### Screening crystals that contain vanadium by minimum direct gap

This section describes a search over 13 crystals that contain vanadium. The target is a minimum direct gap of 2.17 eV, with a tolerance of 0.10 eV, and each minimum direct gap is computed with PBE in CP2K, one candidate at a time. From earlier calculations, the formation energy of each candidate is already known. The values are listed below.

| candidate | formation energy (eV/atom) |
|---|---|
| Li2NbVO6 (R3) | -2.4113 |
| VInO4 (Cmmm) | -1.7922 |
| V2Cd2O7 (C2/m) | -1.9706 |
| LuVSe4 (I4_1/amd) | -0.9419 |
| Mg2ScVO6 (Cc) | -2.6305 |
| VGaSb4Se10 (Cm) | -0.2359 |
| YVO4 (I4_1/amd) | -3.0309 |
| Mg2VInO6 (Cc) | -2.1208 |
| V2Pb2O7 (Fd-3m) | -1.7758 |
| VGe2SbO6 (Amm2) | -1.4270 |
| LuVO4 (I4_1/amd) | -2.9886 |
| Li2NbVO6 (Amm2) | -2.3400 |
| VZn4AlO8 (P2/m) | -1.8157 |

In crystals that contain vanadium, as earlier results show, the minimum direct gap mostly decreases as the formation energy becomes higher. This served as our guide in the search.

Our first candidate, YVO4, gives a minimum direct gap of 2.83 eV. Too high, so we move to a higher formation energy. The candidate Mg2ScVO6 has -2.6305 eV/atom and gives 2.29 eV. A straight-line estimate through the latest two results gives a formation energy of about -2.5415 eV/atom. Of the candidates not yet calculated, Li2NbVO6 (R3) lies nearest, at -2.4113 eV/atom, and yields 2.73 eV. Here the result for Li2NbVO6 (R3) went against the trend in formation energy, moving away from the target. We take this into account and continue. To bring the value down, we take Mg2VInO6, which has a higher formation energy (-2.1208 eV/atom). This gives 2.17 eV. That matches the target of 2.17 eV, and the search stops after four runs.